# Point defects in crystals that contain titanium screened for a prescribed defect formation energy

The aim is to identify which of 12 point defects in crystals that contain titanium has a defect formation energy of 3.063 eV within 0.400 eV. Candidates are calculated one after another with PBEsol in VASP 6.6.1. Earlier calculations provide the outward shift of the neighbours for each candidate. These values are collected below.

```
candidate	crystal structure	defect	mean outward shift of neighbours (Å)
Ti8C5	R-3m	C vacancy (site 3 of 3), cell of 25 atoms	0.058
Ti2TaNbB8	Pmmm	B vacancy (site 2 of 2), cell of 23 atoms	-0.004
Ti3MoSi8	C222	Si vacancy (next to 5 Si and 5 Ti), cell of 35 atoms	-0.040
Ti3Zn2O8	R-3m	Zn-on-Ti antisite, cell of 26 atoms	0.077
Ba3ZrTi2O9	Cmm2	O vacancy (next to 1 Ti), cell of 29 atoms	0.303
Ti3NbO8	Cmmm	Ti vacancy (site 1 of 2), cell of 23 atoms	0.170
TiPd2WSi4	P4/mmm	Ti-on-Pd antisite (next to 2 Pd, 8 Si and 4 W), cell of 32 atoms	-0.005
Zr2HfTiO8	I-42m	Zr vacancy, cell of 23 atoms	0.217
TiTa3Nb2N6	Amm2	Nb vacancy (site 1 of 2), cell of 23 atoms	0.066
TiTaAlC	P-3m1	C vacancy (next to 6 Ti), cell of 31 atoms	0.069
BaSrTi2O6	P4mm	O vacancy (site 3 of 4), cell of 29 atoms	0.143
TiNiSi2	P4/mmm	Si vacancy (site 2 of 2), cell of 31 atoms	-0.122
```

Among point defects in crystals that contain titanium, earlier results show that the defect formation energy is mostly higher where the outward shift of the neighbours is larger. The candidates are chosen with this in mind.

The calculation of the B vacancy in Ti2TaNbB8 is carried out first and gives 1.514 eV.

A larger outward shift of the neighbours is sought in the next candidate because the last result lies below the target. This leads to the C vacancy in Ti8C5, with 0.058 Å, which gives 2.052 eV.

A linear estimate from the last two results places the target near an outward shift of the neighbours of 0.175 Å. The closest remaining candidate is the Ti vacancy in Ti3NbO8, at 0.170 Å, which yields 9.839 eV.

From the last two results, a linear estimate points to an outward shift of the neighbours of roughly 0.073 Å. Among those left, the C vacancy in TiTaAlC is closest with 0.069 Å. It returns 3.103 eV.

With this result inside the tolerance, the crystal is identified as the one sought, after four runs.